Among 12 crystals of four elements, we look for a minimum direct gap of 6.0 eV, within 0.2 eV. The minimum direct gap of each candidate is calculated in turn, with G0W0@PBE in VASP. Before these calculations, the structures had been relaxed with r2SCAN, which is not the method used for the values here.

We do know one thing in advance: the mean atomic mass of each candidate, listed below.

| candidate | structure | mean atomic mass (u) |
|---|---|---|
| TiGeN2O | Cc | 32.90 |
| CdGe2SnO7 | C2 | 44.40 |
| SiGe2SnO8 | P-1 | 35.00 |
| ZnGe2SnO7 | C2 | 40.12 |
| AlInAsP | Pmm2 | 61.92 |
| Zn2Hg2SeS3 | P3m1 | 88.39 |
| ZrSn2PbO6 | Fm-3m | 63.18 |
| AgCNO | R3m | 37.47 |
| Ca2H3NO6 | P-62m | 16.10 |
| ZrTiCo2Sb2 | P-4m2 | 83.41 |
| Al2InBP4 | P3m1 | 37.94 |
| ScAl2InN4 | P2/m | 33.72 |

Earlier results for crystals of four elements suggest a trend: a higher mean atomic mass usually comes with a smaller minimum direct gap. The choice of candidates follows this trend. The first candidate is Al2InBP4, and its minimum direct gap comes out as 0.8 eV. To bring the result up, we pick a crystal with a lower mean atomic mass, namely Ca2H3NO6 at 16.10 u. The calculation gives 6.9 eV. Since we are above the target, we move to a higher mean atomic mass. The candidate is ScAl2InN4 (33.72 u), and it gives 3.1 eV. Since we are below the target, we move to a lower mean atomic mass. The candidate is TiGeN2O (32.90 u), and it gives 4.5 eV. After four runs, the search ends without a match. The results so far, together with the rule that guided the search, place the wanted crystal at a mean atomic mass between 16.10 u and 32.90 u, but none of the untried candidates falls in that range. The closest result was that of Ca2H3NO6, at 6.9 eV.